We want to find the pressure at which Bi2TeO6 (Cmce) has an onset of strong absorption of 4.53 eV, give or take 0.01 eV. The runs use r2SCAN (shifted to the DD-r2SCANH gap) in VASP. Keep in mind that calculations can be run only at 0, 3, 6 and 9 GPa, so the answer has to be one of these settings.

Our starting point is 0 GPa, which gives 4.43 eV.

Because the first run already sat at the end of the range and came out too low, every remaining setting lies on one side of it. We therefore continued with 3 GPa and obtained 4.53 eV. With this result inside the tolerance, the search is complete. It took two runs in total.